For Zr3HfO8 (P-4m2), the biaxial strain in the (001) plane is sought at which the strain normal to the plane equals 0.415 % to within 0.090 %. The runs were made in UPET with PET-OMat-S. The runs are limited to -2, -1, +1 and +2 %, and no other settings can be calculated.

A first run was made at −2 %, giving 0.984 %.

It is known that a crystal that is stretched in a plane usually gets thinner across it. As the current value is too high, +1 % is chosen for the next run, and a value of −0.411 % is obtained.

Drawing a straight line through the last two results gives about −0.8 % for the target. At −1 %, the nearest setting available, 0.457 % was found.

The tolerance is met, so the search is ended here.